At which share of C replaced by B does the density of NbV2C3 (P-3m1) reach 5.88 g/cm³, within 0.03 g/cm³? This is determined here through PBE calculations in VASP 6.6.1. Calculations are available only at the following settings: 0, 33.3, 66.7 and 100 %.

The first run, at 66.7 %, gives 6.11 g/cm³.

Being too high, the result calls for a second run to establish the direction. At 100 %, the value is 5.90 g/cm³.

With this result inside the tolerance, the search stops.